Calculations with PBE0 in PySCF 2.15.1 are made for one candidate at a time to find which of 12 crystals that contain nitrogen has a band gap of 2.86 eV to within 0.10 eV. The geometries were taken from a previous relaxation with PBE.

The mean atomic mass is already known for all candidates and is listed as follows.

```
candidate         mean atomic mass (u)
InB3N4 (P-43m)                      25
BN (zinc blende)                    12
CdGePN (P3m1)                       58
Sc3InN4 (P-43m)                     38
InBN2 (P3m1)                        38
ScInN2 (P-4m2)                      47
ScInPN (P3m1)                       51
InAlN2 (P-4m2)                      42
GaN (wurtzite)                      42
YGaN2 (P3m1)                        47
Ga3InN4 (P-43m)                     48
InAlN2 (P3m1)                       42
```

For crystals that contain nitrogen, earlier results link a higher mean atomic mass to a mostly smaller band gap. The next candidate is chosen on that basis. Run 1: Sc3InN4, 3.98 eV. Above target. The next candidate, Ga3InN4, has a higher mean atomic mass of 48 u and returns 2.56 eV. Below target. The next candidate, ScInN2, has a lower mean atomic mass of 47 u and returns 2.87 eV. This is the crystal that was looked for, and the search ends.